**Target substitution energy among indium-doped crystals**

The aim was to find which of 10 indium-doped crystals had a substitution energy of 7.1 eV, within 0.3 eV. The substitution energy was calculated for one candidate at a time with r2SCAN in VASP 6.6.1.

Earlier calculations had already given the distance to the site's neighbours of every candidate. These values are listed below.

```
candidate   crystal structure                      defect  mean distance to neighbours (Å)
SiGe               I2_12_12_1  In-doped, cell of 32 atoms                             2.56
Si4GeSn2C5                 Pm  In-doped, cell of 24 atoms                             2.36
Mg16ScAl12              I-43m  In-doped, cell of 29 atoms                             3.26
Hf2SnC               P6_3/mmc  In-doped, cell of 32 atoms                             3.20
MgGeO3                    R-3  In-doped, cell of 40 atoms                             2.20
Sc3AlN4                I4/mmm  In-doped, cell of 32 atoms                             2.32
ZrO2                   Pca2_1  In-doped, cell of 24 atoms                             2.24
ZrAl2                P6_3/mmc  In-doped, cell of 36 atoms                             2.72
Al2CdSO3                 R-3m  In-doped, cell of 28 atoms                             2.23
MgTiO3                    R3c  In-doped, cell of 40 atoms                             2.08
```

Earlier results for indium-doped crystals showed that those with a larger distance to the site's neighbours mostly had a lower substitution energy. This guided the choice of candidates.

For In-doped Sc3AlN4, the first candidate, the substitution energy came out as 2.5 eV. Since the value fell short of the target, In-doped MgTiO3, with its smaller distance to the site's neighbours of 2.08 Å, was taken next, giving 7.3 eV. The crystal sought had been found, after two runs.